Selecting films that contain zinc by electron affinity

Among 13 films that contain zinc, the target is an electron affinity of 1.9 eV to within 0.1 eV. Calculations use PBE in SIESTA and treat one candidate at a time. Crystal structures were taken from earlier PBEsol relaxations. Values of band gap from earlier calculations are available for all candidates and are shown in the following table.

```
candidate          crystal structure                   film  band gap (eV)
Mg3ZnO4(110)                  P4/mmm                 10.6 Å          2.713
Zn2SeS(010)                       Cm                  5.8 Å          2.418
Zn2HgTe2Se(11-20)               P3m1                  6.4 Å          1.738
Mg2ZnSnO4(110)                  I4mm                  4.3 Å          2.114
ZnCd2S3(100)                      C2                 18.0 Å          1.892
Zn3W3S4O8(001)                     –  7 Å, S at the surface          1.893
MgZn4O5(100)                     I-4                 10.8 Å          1.247
BaSrZn2S2O2(010)                Amm2                  7.7 Å          2.355
YZnPO(11-20)                    R-3m                  9.6 Å          1.287
MgZnHgTe3(11-20)                P3m1                  9.0 Å          1.782
MgZnHF3(110)                    Cmcm                  4.5 Å          6.310
ZnSiAs2(110)                   I-42d                  7.9 Å          0.627
MnZnTe2(11-20)                   R3m                  8.7 Å          0.398
```

Within films that contain zinc, earlier results link a larger band gap to a smaller electron affinity in most cases. Candidates are chosen with this in mind. We start with MgZnHF3(110): 1.6 eV. That is too low, so a crystal with a smaller band gap comes next: Mg3ZnO4(110), with a band gap of 2.713 eV. It gives 1.9 eV. This value matches the target of 1.9 eV within the tolerance, so the search ends with this crystal.